## Searching crystals of three elements for a given volume per atom

The aim is to find, among 12 crystals of three elements, a crystal whose volume per atom is 10.31 Å³ to within 0.30 Å³. Candidates were calculated one after another using PBE in CP2K. The mean atomic mass is available for all candidates and is tabulated here.

```json
[
  {"candidate": "Ti2Si3Ge (C222)", "mean atomic mass (u)": 42.10},
  {"candidate": "TiTaC (R3m)", "mean atomic mass (u)": 80.28},
  {"candidate": "HfSn3O8 (P-4m2)", "mean atomic mass (u)": 55.22},
  {"candidate": "TaWSi2 (P4/mmm)", "mean atomic mass (u)": 105.24},
  {"candidate": "HfNbN2 (P4/mmm)", "mean atomic mass (u)": 74.85},
  {"candidate": "NbCrC2 (P4/mmm)", "mean atomic mass (u)": 42.23},
  {"candidate": "ScAlN2 (P4/mmm)", "mean atomic mass (u)": 24.99},
  {"candidate": "CuAg2Sn (Pm)", "mean atomic mass (u)": 99.50},
  {"candidate": "GaInO3 (P6_3/mmc)", "mean atomic mass (u)": 46.51},
  {"candidate": "TiTa2C3 (Immm)", "mean atomic mass (u)": 74.30},
  {"candidate": "Si4GeSn3 (Pmm2)", "mean atomic mass (u)": 67.64},
  {"candidate": "TiGeO3 (cubic perovskite)", "mean atomic mass (u)": 33.70}
]
```

Within crystals of three elements, the mean atomic mass and the volume per atom have mostly risen together in earlier results, those with a higher mean atomic mass having a larger volume per atom. The next candidate is chosen accordingly.

A first calculation on CuAg2Sn yields 18.33 Å³. The next candidate is HfSn3O8, selected for its lower mean atomic mass of 55.22 u, since the previous value was too high. Its result is 11.94 Å³. Linear estimate from the last two points: target at a mean atomic mass of about 43.92 u. Closest remaining candidate: NbCrC2, at 42.23 u. Result: 10.31 Å³. Since the value is within the tolerance, this crystal is identified as the one sought, and no further candidates need to be examined.